# The volume per atom of TiTaN2 (Imm2) and the biaxial strain in the (010) plane that delivers it

Calculations with PBE, run in GPAW, are used to find the biaxial strain in the (010) plane that brings the volume per atom of TiTaN2 (Imm2) to 10.58 Å³, allowing 0.03 Å³ either way. Only certain settings are open to the calculations here, namely 0, +1, +2 and +3 %.

A first calculation at 0 % comes out at 10.40 Å³. So far the value is too low. Since stretching a crystal usually gives it more volume, the next setting to try is +1 %, which gives 10.58 Å³. This falls within the tolerance of the target, and the search ends after two runs.